Adjusting the biaxial strain in the (001) plane until TaMo (Cmmm) has the wanted volume per atom

I search for the biaxial strain in the (001) plane that gives TaMo (Cmmm) a volume per atom of 16.504 Å³, within 0.020 Å³. The runs use EAM in LAMMPS 22 Jul 2025. The available runs cover -0.8, 0, +0.8 and +1.6 %, with nothing in between.

At 0 %, the first run comes out at 16.637 Å³. At this point the result is too high, and stretching a crystal usually gives it more volume. That points to -0.8 %, and the run there gives 16.494 Å³. It falls within the tolerance, which ends the search after two runs.